This search addresses the pressure at which Ga2GeBi2Te7 (P3m1) attains a mean nearest-neighbour distance of 2.91 Å (tolerance 0.01 Å), using VASP at the rev-vdW-DF2 level. The search was confined to the discrete settings 0, 1.5, 3 and 6 GPa.

The first run, at 1.5 GPa, gives 2.93 Å. The value obtained so far was too high. Since pressure usually brings the atoms closer together, the search was moved to 6 GPa, where 2.88 Å was obtained. A linear estimate from the last two runs places the target near 3.3 GPa, so the closest available setting, 3 GPa, is used next and yields 2.91 Å. The result falls within the tolerance, and the search was terminated at this point.